## Finding the biaxial strain in the (100) plane at which Ga6AsP5 (Pmm2) attains a chosen minimum direct gap

Using GLLB-SC in GPAW, I searched for the biaxial strain in the (100) plane at which the calculated minimum direct gap of Ga6AsP5 (Pmm2) equals 2.335 eV to within 0.030 eV. Before these calculations, I had relaxed all structures with PBE. Calculations can be carried out only at the following settings: -0.8, 0, +0.8 and +1.6 %.

My first run used 0 % and gave a value of 2.170 eV. With the result below the target and no direction yet known, I tried +0.8 % next, which gave 1.961 eV.

A linear estimate from the last two runs places the target near -0.63 %. I therefore ran at -0.8 %, the closest setting available, and obtained 2.315 eV. With this value inside the tolerance, I stopped the search after three runs in total.

For reference, I give every run in the following table, in the order in which it was performed.

```
strain (%)  minimum direct gap (eV)
0                             2.170
0.8                           1.961
-0.8                          2.315
```